Calculations with MACE-MPA-0 in MACE 0.3.16 are used to determine the share of In replaced by Ga at which In4SbP3 (P-43m) reaches a lattice parameter a of 6.033 Å, allowing a deviation of 0.020 Å. Calculations are available only at 0, 25, 50, 75 and 100 %, so the answer can be given only in terms of these settings.

The first run, at 0 %, gives 6.134 Å. With the first run at one end of the range producing a value that was too high, only settings lying on one side were left to examine. Of these, 25 % came next, and the result was 6.024 Å. Since this agrees with the target of 6.033 Å within the tolerance, no further runs are needed. By interpolation between the runs, a value of exactly 6.033 Å corresponds to a setting of about 23.0 %.